**Bulk modulus of TiC (rock salt) as a function of share of Ti replaced by Nb**

We seek the share of Ti replaced by Nb at which TiC (rock salt) has a bulk modulus of 297 GPa, to within 3 GPa. The bulk modulus is calculated with PBEsol using Quantum ESPRESSO. Consider only 0, 25, 50, 75 and 100 %, since runs at any other setting are not possible here.

We begin at 100 % and obtain 321 GPa. At the outermost setting the value is too high. The remaining candidates all lie on one side, and the next is 75 %. This run gives 311 GPa. The line through the two most recent results meets the target at roughly 40 %. Rounded to an available setting, this is 50 %, giving 296 GPa. The tolerance is satisfied, and the search is complete.